Using GLLB-SC in GPAW 26.7.0, I searched for the biaxial strain in the (0001) plane that gives Mg2SiGeO6 (R3) a band gap of 7.5 eV, within 0.1 eV. Before these calculations, the structures were relaxed with LDA. My calculations cover 0, +0.5, +1 and +1.5 % and nothing else.

The first run, at 0 %, gives 8.0 eV. At the extreme setting used first, the computed value is too high. The remaining settings lie on a single side, and +1 % is taken next. It gives 7.7 eV.

A linear estimate gives about +1.67 %. The nearest setting to that is +1.5 %, where the result is 7.5 eV. With this, the search is done. The result is within the tolerance, and it took three runs.

For reference, here are all of these runs in the order in which I carried them out.

| strain (%) | band gap (eV) |
|---|---|
| 0 | 8.0 |
| 1 | 7.7 |
| 1.5 | 7.5 |